At which strain along [0001] under uniaxial stress does the volume per atom of GaAs (wurtzite) reach 23.6 Å³, within 0.1 Å³? Calculations with PBEsol in GPAW 26.7.0 are used to find it. Calculations are limited to 0, +1.2, +2.4 and +3.6 %.

The first run, at 0 %, gives 23.0 Å³.

Stretching a crystal usually gives it more volume. With the value too low, +2.4 % is the next setting, and it yields 23.4 Å³.

A straight line through the last two runs reaches the target at about +3.6 %. The nearest available setting is +3.6 %, which gives 23.6 Å³.

This is within the tolerance, and the search ends after three runs.